We want to find the pressure at which Cs2SnCl6 (Fm-3m) has a mean nearest-neighbour distance of 2.708 Å, to within 0.002 Å. The calculations use PBEsol in the unnamed plane-wave code. In this set of calculations, runs are possible at 0, 0.5, 1 and 2 GPa and nowhere in between.

We start at 2 GPa and get 2.680 Å.

The current value is too low. From physics, pressure usually brings the atoms closer together, so the search moves on to 1 GPa. The result is 2.697 Å.

The last two runs, joined by a straight line, point to roughly 0.35 GPa. We take 0.5 GPa, the nearest option, which gives 2.708 Å.

That is within the tolerance, so the search ends here after three runs.